For Cu3SbS4 (I-42m), I searched for the share of S replaced by N that brings the lattice parameter a to 5.3308 Å ± 0.0100 Å. All runs used PET-OMAD-S in UPET. I can only run calculations at the following settings: 0, 6.25, 12.5 and 25 %.

I started at 12.5 % and obtained 5.2198 Å. The value is below the target. To find the direction, I tried 0 %, which gave 5.3374 Å.

The result lies within the tolerance of the target, so no further runs are needed. The exact target of 5.3308 Å corresponds to roughly 0.70 %, interpolated between the runs.